The aim of this part of the work was to locate the pressure for which the volume per atom of YGa2 (P6/mmm) equals 19.882 Å³ within a tolerance of 0.050 Å³. The calculations were carried out with r2SCAN+SOC in the unnamed code. Since runs are possible only at 0, 1, 2 and 4 GPa, the answer is restricted to these values.

At 0 GPa, the initial run gives 20.820 Å³. It is known that pressure lowers the volume per atom. As the current result was too high, this pointed to 1 GPa as the next setting, and the run there gave 20.567 Å³.

The straight line defined by the last two results crosses the target at approximately 3.7 GPa, so the next run was made at 4 GPa, the nearest available setting. It yields 19.891 Å³. This value lies within the tolerance, so the search was complete after three runs.